At which thickness of a film with (001) faces does the band gap of SiO2 (P4_32_12) reach 3.4 eV, within 0.1 eV? To answer this I ran calculations with PBE+D3 in CP2K 2026.2. The calculations used crystal structures that had previously been relaxed with LDA. Please keep in mind that the runs are restricted to 5.2, 8.6, 12 and 15.5 Å.

The first run, at 12 Å, gave 3.8 eV. Since the value was too high and the direction was not yet known, I made a second run at 8.6 Å, obtaining 3.7 eV. This was a step in the right direction but not a sufficient one, so I went on to 5.2 Å. It gave 3.4 eV. As this is within the tolerance, no further runs were needed. The search took three runs in total.